PET-OMat-S calculations in UPET are used to find the biaxial strain in the (001) plane at which Ba2ZrTiO6 (P4/mmm) has a density of 6.21 g/cm³, to within 0.02 g/cm³. Calculations can be done at -4.5, -3, -1.5 and 0 % only.

The first run, at 0 %, gives 5.96 g/cm³.

The value so far is too low. Since stretching a crystal usually lowers its density, the next setting is -1.5 %, which gives 6.09 g/cm³.

Drawing a straight line through the last two results gives about -2.9 %. -3 % is the nearest setting and yields 6.21 g/cm³.

This meets the target within the tolerance, and no further runs are needed.

The full set of runs follows, in order of execution.

```
strain (%)  density (g/cm³)
0                      5.96
-1.5                   6.09
-3                     6.21
```